The question: at which share of Zn replaced by Mg does the volume per atom of Zn4TeS3 (Amm2) reach 25.6 Å³, within 0.2 Å³? We answer it with PBE calculations in VASP. Runs are possible only at 0, 25, 50, 75 and 100 %.

Starting at 75 % gives 24.7 Å³. The result lies below the target. To see which way to move, we run at 50 %. The value there is 24.0 Å³. The change was in the wrong direction. We switch sides and run at 100 %. It gives 25.6 Å³. The result lies within the tolerance, so the search is over.